# A search by formation energy among crystals of space group Pnnm

Target: a formation energy of -2.33 eV/atom, within 0.08 eV/atom. Candidates: 14 crystals of space group Pnnm. Method: PBE+U in VASP, one calculation at a time. Each candidate has a known volume per atom from earlier work. The values are these:

```
candidate     volume per atom (Å³)
K3MnB2O6                      16.0
GdFe2Ru2Ge2                   15.6
SrGd2Tl2P4                    27.8
Li2Gd3Au7Sn2                  21.3
Mn3B2O6                       10.8
Na2CrCuF6                     14.0
Sr2GdAu8Sn3                   23.6
MnFe2B2O6                     10.4
MnHg4B2O6                     16.2
Rb2Ni6O7                      13.0
Mn2CoB2O6                     10.5
CoHg2F6                       15.6
SrEu2Cd8Sn3                   27.3
GdMn4Si2                      14.0
```

Earlier results for crystals of space group Pnnm show a trend. Those with a larger volume per atom mostly have a higher formation energy. This guides the choice.

The first candidate is Na2CrCuF6. Its formation energy comes out at -2.68 eV/atom. The last result is too low. So a crystal with a larger volume per atom is next: K3MnB2O6, with 16.0 Å³. It gives -2.37 eV/atom. This crystal matches the target -2.33 eV/atom. The search stops after two runs.